In this exercise, the elastic constant C44 of 9 crystals that contain fluorine is calculated candidate by candidate with PBEsol in the unnamed plane-wave code, until one is found at 28.3 GPa within 1.0 GPa.

The volume per atom of each candidate is known from earlier calculations and is listed in the following table.

\begin{tabular}{lr}
\hline
candidate & volume per atom (Å³) \\
\hline
LaTeF (P6\_3mc) & 27.114 \\
BaInBO3F2 (P-62c) & 13.124 \\
RbZnF3 (cubic perovskite) & 13.840 \\
BaGaBO3F2 (P-62c) & 12.240 \\
NaLi4F5 (I4/mmm) & 9.140 \\
GaInF6 (R-3) & 13.309 \\
BaReF6 (R-3m) & 14.731 \\
Ca2CdSe2F2 (P-4m2) & 19.470 \\
RePbF6 (R-3m) & 13.792 \\
\hline
\end{tabular}

The choice is guided by a tendency seen in earlier results for crystals that contain fluorine: a larger volume per atom mostly goes with a lower elastic constant C44.

We begin with RbZnF3, for which the calculation gives 38.9 GPa.

The value lies above the target, which points to a crystal with a larger volume per atom. For Ca2CdSe2F2, with 19.470 Å³, the result is 28.1 GPa.

This meets the requirement, and the search is complete after two runs.